## Finding a target change in volume per atom among point defects in crystals that contain oxygen

Sought is a crystal among 8 point defects in crystals that contain oxygen whose change in volume per atom is 0.664 % (within 0.070 %). Candidates are calculated one after the other with PBEsol+D3(BJ), using SIESTA.

For reference, distance to the site's neighbours is listed below for all candidates, taken from calculations made earlier.

| candidate | crystal structure | defect | mean distance to neighbours (Å) |
|---|---|---|---|
| Li2O | R-3m | Cd-doped, +1.6% biaxial strain in the (111) plane, cell of 24 atoms | 2.2306 |
| MgZn4O5 | R3m | 6.67% N | 1.9942 |
| MgZnSn2O6 | R3 | Ga-doped, cell of 40 atoms | 1.9853 |
| Zn3CdO4 | P3m1 | 6.25% N | 1.9365 |
| MgZnO2 | P-4m2 | Al-doped, cell of 32 atoms | 1.8063 |
| Ag2O3 | Fdd2 | 25% In | 2.1955 |
| Sr6SiGeO2 | Imm2 | 12.5% N | 2.4721 |
| ZnCdO2 | Pmm2 | 25% In, +1% biaxial strain in the (100) plane | 2.1428 |

Among point defects in crystals that contain oxygen, a larger distance to the site's neighbours has mostly been found together with a larger change in volume per atom in earlier results. The choice of the next candidate was guided by this.

A first calculation for Al-doped MgZnO2 yields 0.024 %.

Too low a value is found, so the search moves to a larger distance to the site's neighbours. For Zn3CdO4 with 6.25% N, with 1.9365 Å, -0.276 % is obtained.

For Zn3CdO4 with 6.25% N, the value moved away from the target, contrary to the rule of thumb. The distance to the site's neighbours is therefore not the only factor, and the search goes on. With the result below the target, MgZn4O5 with 6.67% N is calculated next, as its distance to the site's neighbours of 1.9942 Å is larger. This yields 0.628 %.

The target of 0.664 % is met within the tolerance, so this crystal is the one that was looked for.